Which of the 12 crystals of space group Pmm2 has a transverse speed of sound of 4.6 km/s, within 0.1 km/s, is found by calculating candidates in turn with PET-MAD-S 1.6 in UPET. Earlier calculations give the mean nearest-neighbour distance for each candidate, as listed below.

```
candidate	mean nearest-neighbour distance (Å)
Cu2AgPt	2.5878
AlInBiP	2.5526
B4SbAsP2	2.0316
Ag3Pd3Sn2	2.8229
Mg3Zn5Te8	2.6766
Al4SbAsP2	2.4410
Si5Ge8Sn3	2.4632
Mg2ZnHgTe3S	2.6012
AlGaInAsP2	2.4137
GaBSbAs	2.2825
TiWCN	2.1566
Ga4SbAsP2	2.4280
```

Among crystals of space group Pmm2, a larger mean nearest-neighbour distance has mostly gone with a lower transverse speed of sound in earlier results. The search uses this as a guide. First candidate: GaBSbAs, with 3.1 km/s. Since the value is below the target, we move to a smaller mean nearest-neighbour distance and take B4SbAsP2, whose mean nearest-neighbour distance is 2.0316 Å. The result is 5.2 km/s. A line through the last two points meets the target at a mean nearest-neighbour distance of about 2.1033 Å. TiWCN, with 2.1566 Å, lies closest and yields 4.6 km/s. This crystal meets the target 4.6 km/s within the tolerance, so it is the one sought. The search ends after three runs.